Setting the in-plane stress of WMoS4 (C2/m) by adjusting the biaxial strain in the (100) plane

I search for the biaxial strain in the (100) plane at which the in-plane stress of WMoS4 (C2/m) comes to −1.89 GPa, accepting a deviation of 0.30 GPa. Each run is a MACE-MPA-0+D3(BJ) calculation in MACE. The settings available to me are -1, -0.5, +0.5 and +1 %, and nothing in between.

At +1 % I obtain 3.23 GPa. So far the value is too high. From physics, more stretching needs more tensile stress. I therefore continue with −0.5 %, and the result is −1.77 GPa. This is within the tolerance, so the search ends here after two runs.